**How to tune the mean nearest-neighbour distance of ZrTe (Pnma) through the pressure**

Here we search for the pressure that gives ZrTe (Pnma) a mean nearest-neighbour distance of 2.846 Å, to within 0.001 Å. The calculations are done with LDA, using SIESTA 5.4.2. The settings available to us are limited to 0, 1, 2 and 3 GPa, so the search has to stay within these values.

The search starts at 0 GPa, where the result is 2.852 Å.

Let us use what we know from physics. The current value is too high, and pressure usually brings the atoms closer together. That points us toward 1 GPa, and the calculation gives 2.846 Å.

We have reached 2.846 Å within the tolerance, and the search ends here.